**A search of crystals of space group P3m1 for a specified band gap**

Which of 10 crystals of space group P3m1 has a band gap of 1.446 eV, within 0.060 eV? We calculated the band gap with PBEsol in ABINIT 10.8.3, one candidate at a time.

For all candidates, the mean atomic mass is known in advance, as listed below.

| candidate | mean atomic mass (u) |
|---|---|
| Al2GaP3 | 36 |
| GaB2Sb3 | 76 |
| CdSnTeSe | 109 |
| Al3InN4 | 31 |
| ScCuNF | 35 |
| Ga3BSbP3 | 54 |
| Al4Sb2AsP | 57 |
| VMoN2 | 44 |
| AlGaBi2 | 129 |
| Al2BAs2P | 41 |

The choice of candidates was guided by earlier results for crystals of space group P3m1, in which a higher mean atomic mass mostly goes with a smaller band gap.

1. We began with Al4Sb2AsP, for which the band gap is 0.321 eV.
2. To raise the result, we selected a crystal with a lower mean atomic mass: ScCuNF, at 35 u. Its calculation yields 0.811 eV.
3. Since the result is too low, Al3InN4, whose mean atomic mass is lower at 31 u, was calculated next, giving 1.426 eV.

This crystal thus satisfies the target of 1.446 eV within the tolerance and is the one sought.